This section finds the biaxial strain in the (001) plane that gives CoIrSi2 (P2_1) a density of 10.536 g/cm³, within 0.020 g/cm³. All runs used PBEsol as implemented in VASP. Only 0, +1.2, +2.4 and +3.6 % are available as settings for the runs.

The first run, at 0 %, gives 10.636 g/cm³.
The current result is too high. Because stretching a crystal usually lowers its density, the search moved to +2.4 %, which gave 10.417 g/cm³.
A straight line through the last two runs points to about +1.1 %. The run at +1.2 %, the nearest setting, gives 10.532 g/cm³.
The search stops here, since the result matches 10.536 g/cm³ within the tolerance.